Picking a crystal with a given minimum direct gap from crystals of space group Amm2

Goal: among 13 crystals of space group Amm2, find one whose minimum direct gap is 0.760 eV, allowing 0.080 eV either way. We run PBE+D3(BJ) in VASP for one candidate at a time.

Here is the formation energy of each candidate, taken from earlier calculations.

| candidate | formation energy (eV/atom) |
|---|---|
| AlB7N8 | −1.11 |
| MgSnO2 | −1.76 |
| MgGeO2 | −1.74 |
| AlB5PN5 | −0.75 |
| Al3B3As4P2 | 0.41 |
| ScB5N6 | −0.82 |
| ZnSn3O4 | −1.27 |
| AlB5P2N4 | −0.38 |
| MgPbO2 | −1.64 |
| InB7N8 | −0.77 |
| Al2B4PN5 | −0.34 |
| TiMoN2F4 | −1.93 |
| MoGeN2F4 | −1.46 |

For crystals of space group Amm2, earlier results suggest that the formation energy and the minimum direct gap tend to move in opposite directions: a higher formation energy mostly means a smaller minimum direct gap. That guides which candidate to try.

The first candidate is MgSnO2, and its minimum direct gap comes out as 1.267 eV. That is too high. The next candidate, ZnSn3O4, has a higher formation energy (−1.27 eV/atom) and gives 1.929 eV. The result for ZnSn3O4 went the wrong way, so the formation energy alone does not decide it. We continue with the search. To bring the value down, we choose a crystal with a higher formation energy, namely AlB5P2N4 (−0.38 eV/atom). The result is 0.792 eV. The result falls inside the tolerance, so this crystal is the one we were after.